Target: a strain normal to the plane of -0.766 % for CrSb2 (Pnn2), within 0.200 %. The setting varied is biaxial strain in the (010) plane, and each run is carried out with PBE in VASP. The workflow supports runs at the following settings only: -3, -1.5, +1.5 and +3 %.

The first run, at -3 %, gives 1.638 %. Because a crystal that is stretched in a plane usually gets thinner across it and the current value is too high, the workflow selects +1.5 % as the next setting. It returns -0.729 %. This meets the target of -0.766 % within the tolerance, which concludes the search.